# Picking out one of the crystals that contain indium by its minimum direct gap

Target: a minimum direct gap of 0.9 eV, within 0.1 eV, among 8 crystals that contain indium. Each candidate is calculated separately with vdW-DF-cx in VASP. Before these calculations, the structures had been relaxed with PBEsol. The candidates, with their mean atomic mass, which is known already:

| candidate | structure | mean atomic mass (u) |
|---|---|---|
| In2O3 | R-3c | 55.5 |
| ScInN2 | P4/mmm | 46.9 |
| Sc4InN5 | R-3m | 36.5 |
| GaIn2N3 | Immm | 56.9 |
| InAgO2 | R-3m | 63.7 |
| GaIn3P4 | Cm | 67.3 |
| ScInO3 | P6_3/mmc | 41.6 |
| GaIn3AsP3 | Amm2 | 72.8 |

Past results on crystals that contain indium point one way. A higher mean atomic mass usually comes with a smaller minimum direct gap, and that helps decide what to try.

Candidate 1 is GaIn3P4, with a minimum direct gap of 0.7 eV. That's too low, so next is a crystal with a lower mean atomic mass: GaIn2N3, at 56.9 u. It gives 0.4 eV. With GaIn2N3, the result moved off target despite its mean atomic mass. The search goes on. Since the value is below the target, the search moves to a lower mean atomic mass. ScInN2, at 46.9 u, yields 0.9 eV. This crystal fits the target of 0.9 eV. The search ends here.